We ask which of 9 crystals that contain lead has a linear thermal expansion coefficient at 300 K of 18.00 ×10⁻⁶/K, within 0.50 ×10⁻⁶/K. The linear thermal expansion coefficient at 300 K is calculated with PBEsol in VASP, one candidate at a time. Each candidate's shear modulus is known from earlier calculations. These values are shown below.

| candidate | structure | shear modulus (GPa) |
|---|---|---|
| SnPb2SeS2 | P-3m1 | 32.28 |
| CaPb3 | Cu3Au type | 18.88 |
| Sn3PbO8 | Immm | 73.58 |
| Ba3PbF8 | Pm-3m | 25.15 |
| CdPb3F8 | Pm-3m | 25.12 |
| CdPbSe2 | R-3m | 24.70 |
| Sc3PbB | Pm-3m | 70.43 |
| MgPb2S3 | P-3m1 | 32.69 |
| SnPbSe2 | R-3m | 31.58 |

Earlier results for crystals that contain lead show that those with a higher shear modulus mostly have a smaller linear thermal expansion coefficient at 300 K. This trend guides the choice among the candidates.

1. The first candidate is SnPb2SeS2, and its linear thermal expansion coefficient at 300 K comes out as 22.22 ×10⁻⁶/K.
2. This is too high, so a crystal with a higher shear modulus is chosen next: MgPb2S3, with a shear modulus of 32.69 GPa. It gives 17.56 ×10⁻⁶/K.

This crystal is therefore the one being looked for, and the search stops.